We used CP2K with PBE to work out which biaxial strain in the (100) plane gave SiGeSn (Imm2) an in-plane stress of -1.93 GPa, allowing 0.20 GPa either way. Only the settings -1.6, -0.8, +0.8 and +1.6 % are admissible for the calculations.

At -0.8 %, the starting point, the calculation gave -0.97 GPa.

At this point the value was too high. We knew that more stretching needs more tensile stress, so we moved to -1.6 %, which gave -2.03 GPa.

That landed within the tolerance, which ended the search.